# Locating the pressure at which Ti (P6/mmm) attains a prescribed phonon-limited resistivity at 300 K

The question here is at which pressure the phonon-limited resistivity at 300 K of Ti (P6/mmm) reaches 47 μΩ cm, within 1 μΩ cm, and calculations with PBEsol in the unnamed code are used to answer it. Runs are possible at no settings other than 0, 4, 8 and 12 GPa, so the question can be answered only to within the spacing of this set.

At 12 GPa, the starting point, the result is 39 μΩ cm.

The search began at an end of the available settings, where the result proved too low. With every remaining option on the opposite side, the natural next step was 4 GPa, and it produced 46 μΩ cm.

This meets the target 47 μΩ cm within the tolerance, which concludes the search after two runs.